We look for the pressure at which the volume per atom of GaB3AsN3 (Cm) reaches 12.11 Å³ within 0.05 Å³, and answer this with rev-vdW-DF2 calculations in VASP. Calculations are possible at 0, 2, 3 and 4 GPa and at no intermediate or further settings.

The search begins at 2 GPa, where the result is 11.59 Å³. The value so far is too low. Since pressure lowers the volume per atom, the next run moves to 0 GPa, which gives 12.14 Å³.

This is close enough to the target of 12.11 Å³, which ends the search after two runs. For exactly 12.11 Å³, interpolation between the runs suggests about 0.11 GPa.